The question here is which share of Zn replaced by Cd gives Mg3Zn2O5 (R-3m) a lattice parameter a of 3.1586 Å, within 0.0060 Å. It is answered by a series of PBE calculations in SIESTA 5.4.2. Calculations are available only at the settings 0, 25, 50, 75 and 100 %.

A first calculation at 25 % gives a value of 3.0735 Å. The value is below the target, and one result alone does not indicate the direction to go. A second run at 0 % gives 3.0399 Å. A straight line fitted to the previous two runs crosses the target at about 88 %. The next calculation uses the closest available setting, 100 %, and yields 3.1552 Å. This is close enough to the target of 3.1586 Å, and the search stops.